Crystals that contain barium: screening by formation energy

This section searches 9 crystals that contain barium for one whose formation energy is -2.6801 eV/atom, within 0.0900 eV/atom. Each candidate is calculated separately with optPBE-vdW in VASP.

For each candidate, the volume per atom has been determined in earlier calculations:

```
candidate          structure  volume per atom (Å³)
BaCuSn3                 I4mm                  28.0
BaO2                  I4/mmm                  17.0
Ba2ScBiO6                R-3                  15.2
BaGa3Cu                 I4mm                  22.3
BaCuGe3                 I4mm                  22.1
CsBaBr3                 Pnma                  41.9
BaSiO3      cubic perovskite                  11.2
BaAl3Cu                 I4mm                  22.4
Ba3SrCu4O8                Cm                  16.5
```

Among crystals that contain barium, earlier calculations indicate that those with a larger volume per atom generally also have a higher formation energy, and the selection was made on this basis.

The search begins with BaO2, which gives -2.1762 eV/atom.

The value exceeds the target. The next candidate therefore has a smaller volume per atom: BaSiO3, at 11.2 Å³, which gives -2.7067 eV/atom.

Its value lies within the tolerance, and it is thus the crystal sought.